**Matching a required elastic constant C12 within crystals that contain gallium**

We calculate the elastic constant C12 of 15 crystals that contain gallium one by one with PBEsol in VASP until one lands within 5 GPa of 45 GPa.

The table below lists the volume per atom of each candidate from earlier calculations.

| candidate | structure | volume per atom (Å³) |
|---|---|---|
| Ga2HgSe4 | I-4 | 25.340 |
| Li2GaIr | F-43m | 12.948 |
| SrGa2Ir3 | P6/mmm | 17.477 |
| AlGa2AsP2 | I-4m2 | 21.057 |
| YGaO3 | R32 | 11.991 |
| NbGaFe2 | Heusler | 12.461 |
| LiGaTe2 | I-42d | 29.354 |
| NaGaSe2 | I-42d | 26.116 |
| Ga5InAs6 | P31m | 23.510 |
| Ga2CO | P3m1 | 12.329 |
| AlGaIn2N4 | P-42m | 13.039 |
| AlGaIn4N6 | P3m1 | 13.940 |
| GaAs | R-3m | 23.021 |
| GaHgSbS | R3m | 27.037 |
| Al2GaAsN2 | I-4m2 | 14.126 |

Earlier results show a trend within crystals that contain gallium. A larger volume per atom mostly comes with a lower elastic constant C12, which points to the next candidate.

First, YGaO3 yields 149 GPa.

That is too high, so the next candidate has a larger volume per atom: NaGaSe2, at 26.116 Å³. It gives 25 GPa.

The straight line through the two latest results hits the target near a volume per atom of 23.838 Å³. Ga5InAs6, at 23.510 Å³, is the nearest remaining choice and returns 45 GPa.

This crystal meets the target of 45 GPa, so the search ends after three runs.